Using LDA in Quantum ESPRESSO, I calculate the ionisation energy of 11 films that contain tellurium one by one until one comes to 5.495 eV, within 0.060 eV.

The table below lists the band gap of each candidate, taken from earlier calculations.

| candidate | crystal structure | film | band gap (eV) |
|---|---|---|---|
| Sb4Te3S3(010) | C2/m | 8.2 Å | 0.75 |
| Y2Ni2SiTe(11-20) | R3m | 8.6 Å | 0.17 |
| ZnHg4Te5(100) | Imm2 | 4.5 Å | 1.40 |
| SnPb2TeSe2(110) | I4/mmm | 9.2 Å | 0.21 |
| Cd3Te2Se(11-20) | P3m1 | 8.9 Å | 1.28 |
| ZnHgTeSe(11-20) | R3m | 8.5 Å | 1.06 |
| Zn5TeS4(100) | I-4m2 | 7.7 Å | 1.37 |
| Sc2GeTe3Se(010) | Imm2 | 5.7 Å | 0.34 |
| Zn5TeSe4(11-20) | R3m | 4.0 Å | 2.34 |
| MnCdTe2(11-20) | P-3m1 | 4.1 Å | 0.22 |
| MgCdTe2(11-20) | P3m1 | 9.1 Å | 2.01 |

Earlier results for films that contain tellurium show that those with a larger band gap mostly have a higher ionisation energy. I use this to choose the next candidate. The first candidate is Sb4Te3S3(010), and its ionisation energy comes out as 5.074 eV. The result is below the target. I therefore choose Cd3Te2Se(11-20), with a larger band gap of 1.28 eV, and get 5.502 eV. Cd3Te2Se(11-20) meets the target with 5.502 eV, after two runs.